### Matching a specified bulk modulus among crystals of space group P3m1

Using the unnamed code and rVV10, the bulk modulus is calculated for candidates from a set of 15 crystals of space group P3m1, one at a time, until a value within 1 GPa of 57 GPa is found.

Values of mean nearest-neighbour distance for all candidates are available from earlier calculations and are given in the table.

| candidate | mean nearest-neighbour distance (Å) |
|---|---|
| Sn4SeS7 | 2.64 |
| Zr2Te3Se | 2.88 |
| SrAlSiH | 2.12 |
| Sn4Se7S | 2.74 |
| W4TeS7 | 2.47 |
| HfZnGe2O5 | 2.05 |
| Sc3GeSbSe7 | 2.74 |
| Mo4Te7Se | 2.74 |
| W4Te5S3 | 2.61 |
| Bi5SbTe3Se3 | 3.07 |
| PtSO | 2.25 |
| Sn3I5Br | 3.19 |
| PTeI | 2.85 |
| Ga4TeSe3 | 2.52 |
| W4Te3Se3S2 | 2.60 |

Earlier results for crystals of space group P3m1 show that those with a larger mean nearest-neighbour distance mostly have a lower bulk modulus. This guides the choice of candidates. The first candidate is Mo4Te7Se. Its bulk modulus is 41 GPa. The value is too low. W4TeS7, with its smaller mean nearest-neighbour distance of 2.47 Å, is calculated next and yields 58 GPa. This is the crystal that was looked for. No further candidates are examined.